The aim is to find the biaxial strain in the (110) plane that brings the maximum zone-centre phonon frequency without LO shift of MgO2 (Pa-3) to 932 cm⁻¹, within 1 cm⁻¹. This is done by a sequence of calculations with LDA in VASP 6.6.1. The settings open to calculation are restricted to -0.5, 0, +0.5 and +1 %.

A first calculation is made at 0 %, giving 929 cm⁻¹. This value is too low. Since a single run does not show in which direction to proceed, a second run is made at +1 %. It gives 922 cm⁻¹. A straight line through the last two runs reaches the target at about -0.43 %. The nearest available setting is -0.5 %, which gives 932 cm⁻¹. With this result the target of 932 cm⁻¹ is reached within the tolerance, and the search is ended.